# Searching among crystals that contain indium for a chosen effective electron mass

Which of 10 crystals that contain indium reaches an effective electron mass of 0.043 mₑ, within 0.006 mₑ? We compute candidates one by one using PBE in VASP 6.6.1. For each candidate, the band gap is already known from earlier calculations. The table collects these values.

```
candidate       structure  band gap (eV)
AlIn5P6             P-4m2          0.763
Al2In2SbAs2P           Pm          0.308
LuIn3O6                Cm          1.466
Mg3In2SiO8             Cm          2.240
ZnIn2SiO6             R-3          1.573
ScGaIn3N5             R3m          0.322
Zn3Al2GaIn3O12         Cm          1.518
AlGaIn2O6           P-6m2          1.609
Al3In4BN8              Cm          0.709
Ga5In2P7              R3m          0.793
```

Earlier results for crystals that contain indium show that those with a larger band gap mostly have a larger effective electron mass. This guides the choice of candidates. ZnIn2SiO6 goes first, with an effective electron mass of 0.214 mₑ. Since the value is too high, we try ScGaIn3N5, which has a smaller band gap (0.322 eV). Result: 0.086 mₑ. The result lies above the target. Next is Al2In2SbAs2P, whose band gap is smaller (0.308 eV), and it yields 0.045 mₑ. This is the crystal we want, and the search ends.